Searching crystals that contain vanadium for a wanted longitudinal speed of sound

Among 10 crystals that contain vanadium, we look for one that reaches a longitudinal speed of sound of 2.5 km/s, within 0.2 km/s, calculating each candidate with PBE in VASP 6.6.1. Earlier calculations provide the following values of the volume per atom for the candidates.

\begin{tabular}{lr}
\hline
candidate & volume per atom (Å³) \\
\hline
VCoSi (half-Heusler) & 13.246 \\
Cs4VInP4 (I222) & 36.006 \\
VMoH (Cm) & 10.591 \\
TaVO4 (Cmmm) & 11.287 \\
VH2 (fluorite) & 6.221 \\
Na4VSbAs4 (I222) & 27.682 \\
VRuSi (half-Heusler) & 15.556 \\
VCu3Se3S (R3m) & 21.870 \\
V4Co4Si3Sn (P-43m) & 14.003 \\
VSi2 (P6\_422) & 12.769 \\
\hline
\end{tabular}

Among crystals that contain vanadium, a larger volume per atom mostly goes with a lower longitudinal speed of sound, as earlier results show. The search uses this to choose its candidates. A first calculation for VMoH yields 6.5 km/s. Since the value is too high, we choose VCu3Se3S, with a larger volume per atom of 21.870 Å³. The calculation gives 3.7 km/s. The last two points, on a straight line, place the target near a volume per atom of 26.704 Å³. We choose Na4VSbAs4, whose volume per atom of 27.682 Å³ comes closest, and obtain 3.4 km/s. The result lies above the target. We therefore turn to Cs4VInP4, whose volume per atom of 36.006 Å³ is larger, and obtain 2.5 km/s. With this result, the search has found the crystal it needs.